This section finds the strain along [0001] under uniaxial stress that gives Hf5CN4 (R-3m) a mean nearest-neighbour distance of 2.2606 Å. The tolerance is 0.0004 Å. SevenNet-l3i5 calculations in SevenNet are used. The choice of setting is limited to -2, -1, 0, +1 and +2 %.

The search begins at +2 %, which gives 2.2695 Å. The last result is too high, and stretching a crystal usually moves its atoms apart. The next setting is +1 %. It yields 2.2668 Å. A linear estimate from the last two runs puts the target near -1.3 %. We run at -1 %, the closest setting, and get 2.2624 Å. From a straight line through the last two points, the target lies at about -1.8 %. The run at -2 % gives 2.2605 Å. This is within the tolerance, so the search ends.